Locating the biaxial strain in the (001) plane at which Li2TaNbO6 (I4mm) attains a target density

Calculations with MS2 (VASP) are used to find the biaxial strain in the (001) plane that brings the density of Li2TaNbO6 (I4mm) to 5.036 g/cm³, within 0.008 g/cm³. Calculations are available only at the following settings: -0.75, 0, +0.75 and +1.5 %.

Starting at +1.5 %, the calculation returns 4.972 g/cm³. It is known that stretching a crystal usually lowers its density. As the value so far is too low, the search moves to 0 %, which gives 5.059 g/cm³. The results at 0 % and +1.5 % bracket the target. A run at +0.75 %, between them, yields 5.017 g/cm³. No setting meets the tolerance. The target of 5.036 g/cm³ lies between the results for 0 % and +0.75 %, which are neighbouring settings, but neither result is close enough. The closest is +0.75 %, at 5.017 g/cm³. Linear interpolation between the two places the target at about +0.41 %.

All runs described above are listed below in the order performed.

| strain (%) | density (g/cm³) |
|---|---|
| 1.5 | 4.972 |
| 0 | 5.059 |
| 0.75 | 5.017 |